Search across 10 crystals that contain fluorine. Target minimum direct gap: 6.89 eV ± 0.20 eV. Each candidate is run with LDA in FLEUR. Before this step, each structure was relaxed with PBE.

The table lists the known mean atomic mass of each candidate.

| candidate | structure | mean atomic mass (u) |
|---|---|---|
| LaLuF6 | P2/m | 53 |
| CsPbF3 | Amm2 | 79 |
| CsNaF2 | P4/mmm | 48 |
| Ca3PbF8 | Cmmm | 40 |
| BaPbI2F2 | R-3m | 106 |
| RbHgF3 | cubic perovskite | 69 |
| RbF | zinc blende | 52 |
| CsRbF2 | P4/mmm | 64 |
| KMgF3 | cubic perovskite | 24 |
| K2SiF6 | Fm-3m | 24 |

Among crystals that contain fluorine, earlier results link a higher mean atomic mass to a smaller minimum direct gap in most cases. The search uses this to pick the next candidate.

RbHgF3 is run first and gives 2.46 eV. The result is below target, so KMgF3, with a lower mean atomic mass of 24 u, is next. It gives 6.95 eV. That matches the target of 6.89 eV, so this crystal is the answer. Search closed after two runs.